**Locating a wanted mean nearest-neighbour distance among crystals of three elements**

One candidate at a time, PBEsol calculations in VASP give the mean nearest-neighbour distance of 8 crystals of three elements, with the aim of reaching 2.49 Å within 0.04 Å. The table below gives the known mean atomic mass of each candidate.

| candidate | mean atomic mass (u) |
|---|---|
| YAgTe2 (P-42_1m) | 113.0 |
| Ga8As7N (P3m1) | 68.5 |
| MgIn2O4 (spinel) | 45.4 |
| Ga3Sb2As5 (Imm2) | 82.7 |
| SnPb3Se4 (R3m) | 132.0 |
| Sn2As2O7 (P2_1/c) | 45.4 |
| Al5InN6 (R3) | 27.8 |
| TiPbSe3 (cubic perovskite) | 98.4 |

For crystals of three elements, earlier results indicate that the mean atomic mass and the mean nearest-neighbour distance tend to rise together: a higher mean atomic mass mostly means a larger mean nearest-neighbour distance. The choice of candidates follows this.

The search starts with SnPb3Se4, which gives a mean nearest-neighbour distance of 2.94 Å. This is above the target, and TiPbSe3 is chosen next for its lower mean atomic mass of 98.4 u. It yields 2.67 Å. A straight line through the last two results puts the target at a mean atomic mass of about 76.0 u. Of the candidates left, Ga3Sb2As5 comes nearest (82.7 u), and it gives 2.49 Å. This matches the target of 2.49 Å, so the search stops with this crystal.